Searching crystals that contain indium for a target effective hole mass

Among 13 crystals that contain indium, the question is which has an effective hole mass of 0.32 mₑ, within 0.08 mₑ. To answer it, candidates are calculated in turn with PBEsol in SIESTA.

The following table collects the band gap of the candidates from earlier calculations.

| candidate | structure | band gap (eV) |
|---|---|---|
| YScInN3 | Imm2 | 1.1 |
| Sc2AlGaIn2N6 | Cm | 1.9 |
| YAl2Ga4InN8 | Cm | 1.6 |
| Sc2AlInO6 | Cm | 3.5 |
| YScInN3 | I4mm | 0.5 |
| In2Ag2TeS3 | C2 | 0.3 |
| ScAl2InN4 | P4mm | 0.6 |
| InBN2 | P3m1 | 0.9 |
| Y4Sc2GaInN8 | Cm | 0.7 |
| Al4InP5 | R3m | 1.0 |
| Al7InN8 | P3m1 | 1.5 |
| Ga5InAs5P | P1 | 0.3 |
| Zn2Ga3InTe8 | C2 | 1.0 |

Within crystals that contain indium, the effective hole mass has mostly been larger where the band gap is larger, according to earlier results. This rule, limited to crystals that contain indium, steers the choice of candidates. The first candidate is Sc2AlGaIn2N6, with an effective hole mass of 1.03 mₑ. The value is too high. A smaller band gap should help, so YScInN3 (Imm2) (1.1 eV) is next. Its result is 0.61 mₑ. Joining the last two results by a straight line, the target falls at a band gap of roughly 0.5 eV. Among those left, YScInN3 (I4mm) with 0.5 eV is nearest, and its result is 0.36 mₑ. This crystal is the one that was looked for, so the search ends here.